The question addressed here is what share of V replaced by Ti gives VO2 (C2/m) a density of 3.72 g/cm³, to within 0.02 g/cm³. Each step is a calculation with PBE, carried out in the unnamed plane-wave code. The available settings are limited to 0, 25, 50, 75 and 100 %.

The search begins at 100 %, which yields 3.63 g/cm³. An undershoot at the very first run, which used the outermost setting, leaves a single direction open. Moving one step in that direction, to 50 %, gives 3.80 g/cm³. Drawing a straight line through the last two results puts the target near 74 %. At 75 %, the nearest setting available, the value is 3.72 g/cm³. That lies close enough to 3.72 g/cm³, and the search stops after three runs.